Aim: find which of 12 titanium vacancies reaches a defect formation energy of 1.804 eV, give or take 0.400 eV. Method PBEsol, program VASP 6.6.1, one crystal at a time. For each candidate the outward shift of the neighbours is already known from earlier calculations, as follows.

| candidate | crystal structure | defect | mean outward shift of neighbours (Å) |
|---|---|---|---|
| TiTaNbN3 | P-6 | Ti vacancy, cell of 35 atoms | 0.080 |
| TiS2 | Fd-3m | Ti vacancy, cell of 23 atoms | 0.049 |
| Zr3HfTi2N6 | P-3m1 | Ti vacancy, cell of 47 atoms | 0.100 |
| HfTi2N3 | P-3m1 | Ti vacancy, cell of 23 atoms | 0.072 |
| TiTa2NbC4 | R3m | Ti vacancy, cell of 31 atoms | 0.052 |
| ZrTi3Si8 | Cm | Ti vacancy (site 1 of 2), cell of 23 atoms | -0.067 |
| ZrTiN2 | Pmmn | Ti vacancy, cell of 31 atoms | 0.069 |
| BaSrTi2O6 | P4mm | Ti vacancy (site 1 of 2), cell of 29 atoms | 0.134 |
| TiAl2Mo3C2 | P3m1 | Ti vacancy, cell of 31 atoms | -0.025 |
| Ti3IrSi4 | Pm | Ti vacancy (site 2 of 3), cell of 31 atoms | -0.120 |
| Ti2Pt2SiGe | R3m | Ti vacancy (site 1 of 2), cell of 23 atoms | 0.013 |
| Sr2TiMnO6 | Fm-3m | Ti vacancy, cell of 39 atoms | 0.143 |

Earlier results for titanium vacancies show that those with a larger outward shift of the neighbours mostly have a higher defect formation energy. I use this to choose the next candidate.

Run 1 is the Ti vacancy in Zr3HfTi2N6, giving 3.865 eV. Too high. I switch to a smaller outward shift of the neighbours, choosing the Ti vacancy in TiTa2NbC4 at 0.052 Å: 6.805 eV. For the Ti vacancy in TiTa2NbC4 the value went the wrong way despite its outward shift of the neighbours, so the rule of thumb does not hold every time. The search continues. Since the value is too high, I pick the Ti vacancy in ZrTi3Si8, whose outward shift of the neighbours is smaller at -0.067 Å. Result: 3.632 eV. Too high, so next a crystal with a smaller outward shift of the neighbours: the Ti vacancy in Ti3IrSi4, at -0.120 Å. It gives 1.638 eV. It matches 1.804 eV within the tolerance, so this is the crystal I wanted.